The question is which of 13 crystals that contain carbon has a volume per atom of 6.7 Å³, within 0.5 Å³. The volume per atom is calculated with PBE in VASP, one candidate at a time.

The mean atomic mass is already known for every candidate, as listed below.

```
candidate          mean atomic mass (u)
Li4SiC2 (R-3m)                    11.41
Si4C (I4/m)                       24.87
YPtC2N2 (Immm)                    56.00
BeNi3C (Pm-3m)                    39.42
HfC (rock salt)                   95.25
TiTaAlWC4 (Ima2)                  60.96
NbC4 (I4/mmm)                     28.19
CsC (P6_3/mmc)                    72.46
SiC2 (Immm)                       17.37
SiC (P4_2/mnm)                    20.05
MgC3 (Cu3Au type)                 15.08
B5C2 (C2/m)                       11.15
Nb3RuC (Pm-3m)                    78.36
```

Earlier results for crystals that contain carbon show that those with a higher mean atomic mass mostly have a larger volume per atom. That is a useful guide when choosing the next candidate.

I started with Si4C, which gives 12.4 Å³. To bring the value down, the next candidate needs a lower mean atomic mass. That is B5C2, with 11.15 u, which gives 6.9 Å³. B5C2 gives 6.9 Å³, which meets the target of 6.7 Å³, in two runs.